Here the pressure is varied until the volume per atom of SiS2 (P3_221) lies within 0.100 Å³ of 20.249 Å³. Every run uses r2SCAN+D3(BJ)-ATM and the unnamed program. We are restricted to the settings 0, 1.5, 3 and 4.5 GPa, since runs are possible at these and at no others.

Starting at 0 GPa, the result is 21.222 Å³. Our value is too high at this stage. Since pressure lowers the volume per atom, the next setting to try is 3 GPa, and it gives 19.875 Å³. The straight line through the last pair of points crosses the target at about 2.2 GPa, so the next run is at 1.5 GPa, the nearest setting. It yields 20.493 Å³. The target of 20.249 Å³ lies between the results for 1.5 GPa and 3 GPa, which are neighbouring settings, but neither result is within the tolerance. The closer of the two is 1.5 GPa, with 20.493 Å³. A straight line between the two results reaches the target at about 2.1 GPa.